**Screening crystals of two elements for a target mean nearest-neighbour distance**

We seek a crystal with a mean nearest-neighbour distance of 2.728 Å, within 0.030 Å, among 13 crystals of two elements. Each candidate is calculated in turn with PET-OMAD-S, using UPET. The following table gives the known mean atomic mass of each candidate.

| candidate | mean atomic mass (u) |
|---|---|
| AgSb2 (P2_1/c) | 117.1 |
| ZnPt (NiAs type) | 130.2 |
| Ti2N (I4_1/amd) | 36.6 |
| Mo2N (I4_1/amd) | 68.6 |
| Si5C (Imm2) | 25.4 |
| SrH2 (fluorite) | 29.9 |
| ReW3 (P2/m) | 184.4 |
| SiSn (NiAs type) | 73.4 |
| PtTe (P4_2/mmc) | 161.3 |
| Si2C (Cm) | 22.7 |
| CdO (P4_2/mnm) | 64.2 |
| CuS (P4_2/mmc) | 47.8 |
| PtGe2 (fluorite) | 113.4 |

In crystals of two elements, the mean nearest-neighbour distance has mostly increased with the mean atomic mass in earlier results. The search relies on this tendency when choosing candidates.

1. Mo2N is calculated first. The result is 2.072 Å.
2. The value falls short of the target, so the search moves to a higher mean atomic mass. The next candidate, ReW3, has 184.4 u. It yields 2.713 Å.

This crystal is therefore the one sought, and the search ends.